Among 14 crystals that contain zinc, I searched for one with a minimum direct gap of 3.47 eV, to within 0.10 eV, calculating candidates one by one with PBE in Quantum ESPRESSO. Earlier calculations give the following mean nearest-neighbour distance for the candidates:

```
candidate,mean nearest-neighbour distance (Å)
Zn2Ge2AsP3 (C2),2.38
Zn2CdTeS2 (Imm2),2.47
MgZn2Cd2S5 (R3m),2.43
ZnBeSe2 (P3m1),2.31
Zn6TeSe2S3 (P3m1),2.41
Mg3ZnO4 (Pmmm),2.13
Zn4SiSnO8 (F-43m),1.90
ZnCd4Te5 (Imm2),2.79
MgTi2ZnO6 (R3),1.90
Zn2Pb3Se2S3 (R3m),2.63
HfZnF6 (Fm-3m),2.01
Mg2ZnO3 (Immm),2.12
Zn2CdSe2S (Cm),2.44
ZnSiO3 (R32),1.85
```

The choice is guided by earlier results for crystals that contain zinc, where a larger mean nearest-neighbour distance has mostly come with a smaller minimum direct gap.

1. My first calculation is for Zn2CdTeS2. The result is 0.58 eV.
2. The value falls short, so the next candidate is Zn4SiSnO8, with the smaller mean nearest-neighbour distance of 1.90 Å. I get 1.30 eV.
3. That is too low, so I take a crystal with a smaller mean nearest-neighbour distance: ZnSiO3, with 1.85 Å. It gives 3.54 eV.

So this is the one, found after three runs.